For MgCl2 (R-3m), the biaxial strain in the (0001) plane required to bring the band gap to 6.802 eV, within 0.020 eV, was established by a series of HSE06@PBE calculations with GPAW. The structures used here were obtained from a preceding relaxation with PBE+D3(BJ). Runs can be performed only at the settings 0, +1, +2 and +3 %, and no intermediate values are accessible.

At 0 %, a value of 6.962 eV was obtained. The first run sat at the edge of the available settings and exceeded the target. The search therefore moved inward to +1 %, where the result was 6.813 eV. The target of 6.802 eV is thus met within the tolerance, and the search was concluded after two runs.